Crystals that contain gallium screened for a given maximum zone-centre phonon frequency without LO shift

A maximum zone-centre phonon frequency without LO shift of 262.13 cm⁻¹, within 8.00 cm⁻¹, is looked for among 13 crystals that contain gallium. Candidates are calculated singly with PBE+D3(BJ) in Quantum ESPRESSO. The candidates are listed with their known mean atomic mass.

```
candidate   structure  mean atomic mass (u)
GaS             P-6m2                  50.9
GaS          P6_3/mmc                  50.9
GaInSe2        P6_3mc                  85.6
GaSBr            Pmmn                  60.6
GaSe         P6_3/mmc                  74.3
AlGaSeS          P3m1                  51.9
GaInSeS           R3m                  73.9
GaBP2             R3m                  35.6
GaInS2          P-3m1                  62.2
Ga3InSe4         P3m1                  80.0
Ga4Se3S            Pm                  68.5
Ga2In2Se3S       P3m1                  79.8
GaInSe2           R3m                  85.6
```

Among crystals that contain gallium, a higher mean atomic mass has mostly been found together with a lower maximum zone-centre phonon frequency without LO shift in earlier results. The choice of the next candidate was guided by this.

Ga3InSe4 is calculated first, and its maximum zone-centre phonon frequency without LO shift comes out as 295.77 cm⁻¹. The result is above the target. GaInSe2 (P6_3mc), whose mean atomic mass is higher (85.6 u), is calculated next, and 266.44 cm⁻¹ is obtained. The target of 262.13 cm⁻¹ is met within the tolerance, so this crystal is the one that was looked for.